Search over biaxial strain in the (001) plane for a chosen minimum direct gap of Al7InN8 (P4/mmm)

We want the biaxial strain in the (001) plane at which Al7InN8 (P4/mmm) has a minimum direct gap of 4.478 eV, to within 0.040 eV. To find it we run HSE06@PBE in GPAW at several settings. The atomic positions and cell shapes used here were obtained earlier with PBEsol. The setup allows runs at 0, +1, +2 and +3 % and at nothing in between.

We start at 0 % and get 5.001 eV. Because the first run already used an extreme setting and its value was too high, the search can only move in one direction. We tried +2 % next, which gives 4.464 eV. This is within the tolerance, and the search is complete after two runs. If we interpolate between the runs, the setting for exactly 4.478 eV comes out near +1.95 %.